Reaching a target minimum direct gap for MgScS2I (I-4m2) by adjusting the biaxial strain in the (001) plane

The target is a minimum direct gap of 2.06 eV for MgScS2I (I-4m2). A deviation of up to 0.01 eV is acceptable. We change the biaxial strain in the (001) plane and calculate with PBEsol in GPAW. Keep in mind how the structures were prepared. They were relaxed earlier with r2SCAN. Keep in mind that only a few settings are available. They are -1.5, -0.75, 0, +0.75 and +1.5 %.

Let us start with 0 %. The result is 2.00 eV. The result is below the target. We do not yet know the direction to move. We try −0.75 % and get 2.03 eV. Draw a straight line through the last two runs. It reaches the target at about −1.50 %. The nearest available setting is −1.5 %, which gives 2.06 eV. This value lies within the tolerance. The search ends after three runs.

Let us gather all the runs in one place. The table below shows them in the order they were made.

| strain (%) | minimum direct gap (eV) |
|---|---|
| 0 | 2.00 |
| −0.75 | 2.03 |
| −1.5 | 2.06 |